**Matching a wanted minimum optical phonon frequency within crystals of space group Amm2: a computational search**

This search covers 14 crystals of space group Amm2 and targets a minimum optical phonon frequency of 98.28 cm⁻¹ within 4.00 cm⁻¹. The minimum optical phonon frequency is calculated for each candidate in turn, with PET-OMat-S in UPET.

Earlier calculations give the volume per atom of each candidate, listed below.

| candidate | volume per atom (Å³) |
|---|---|
| Si3Ge3SnC | 19.3 |
| NbWSi2Ge2 | 15.1 |
| Co3Pd2RuSi3 | 12.5 |
| CoRu5Si2Ge | 13.4 |
| Zr2CoAg | 18.6 |
| TaNb4N5 | 11.1 |
| Al11In | 17.5 |
| Hf3CoNi2P3 | 13.9 |
| Ta2VCN2 | 11.2 |
| Sc3V3Bi2 | 20.4 |
| Cu5AuSn2 | 15.5 |
| PdPt5Ge3 | 15.8 |
| Zn3GaNi3As | 13.2 |
| YbBiSb | 28.1 |

Since earlier results for crystals of space group Amm2 mostly pair a larger volume per atom with a lower minimum optical phonon frequency, we choose candidates accordingly. Cu5AuSn2 comes first, and its minimum optical phonon frequency is 60.94 cm⁻¹. The value is too low, and Ta2VCN2, having a smaller volume per atom of 11.2 Å³, is therefore examined. It gives 163.08 cm⁻¹. Fitting a straight line to the last two results gives a volume per atom near 13.9 Å³. Running Hf3CoNi2P3, at 13.9 Å³, yields 100.09 cm⁻¹. This crystal fits the search, and no further candidates need to be checked.